**Crystals that contain lead: identification of a crystal with a specified minimum direct gap**

Which of 14 crystals that contain lead has a minimum direct gap of 2.083 eV, within 0.080 eV? The minimum direct gap is calculated with PW91 in SIESTA 5.4.2, one candidate at a time.

Already available for all candidates is the mean atomic mass:

\begin{tabular}{lrr}
\hline
candidate & structure & mean atomic mass (u) \\
\hline
MgPb2TeSe2 & Imm2 & 120.7 \\
BaTi2PbO6 & P4/mmm & 53.6 \\
PbZrO3 & cubic perovskite & 69.3 \\
ZrTi2Pb3O9 & Pmm2 & 63.5 \\
YTaPb2O6 & Amm2 & 78.0 \\
Ba2PbO4 & I4/mmm & 78.0 \\
Pb6Se5S & C2/m & 139.2 \\
CsPbCl3 & cubic perovskite & 89.3 \\
HfTiPb2O6 & P4mm & 73.7 \\
Cu2PbO2 & C2/c & 73.3 \\
Pb6SeS5 & P-6m2 & 123.5 \\
SrHfTiPbO6 & Pmm2 & 61.7 \\
ZrAl2PbO6 & P4/mmm & 44.8 \\
Sr2HfPbO6 & I4/m & 65.7 \\
\hline
\end{tabular}

Earlier results for crystals that contain lead show that those with a higher mean atomic mass mostly have a smaller minimum direct gap. This trend, which holds for crystals that contain lead, was used to guide the choice. First run, PbZrO3: minimum direct gap 2.432 eV. Above target, hence a candidate with a higher mean atomic mass: YTaPb2O6 (mean atomic mass 78.0 u) gives 2.954 eV. Contrary to expectation, YTaPb2O6 lies further from the target. So the mean atomic mass alone does not decide the outcome, and the search goes on. To bring the value down, MgPb2TeSe2 is calculated (mean atomic mass 120.7 u, higher): 1.037 eV. By the linear estimate, the mean atomic mass should be about 97.4 u. Nearest among the remaining crystals: CsPbCl3, 89.3 u, giving 2.162 eV. This crystal is the one sought, and the search ends here.